For MgZnO2 (Cm), the pressure giving a volume per atom of 10.92 Å³, within 0.05 Å³, is located through PBEsol calculations in the unnamed plane-wave code. Only the following settings are available for runs: 0, 3, 6 and 12 GPa.

A first calculation at 0 GPa yields 11.82 Å³. The current value is too high, and pressure lowers the volume per atom. The search therefore moves to 6 GPa. The result there is 11.33 Å³.

A straight line through the last two runs reaches the target near 11.0 GPa. The nearest available setting, 12 GPa, gives 10.92 Å³. That meets the target within the tolerance. The search stops here after three runs.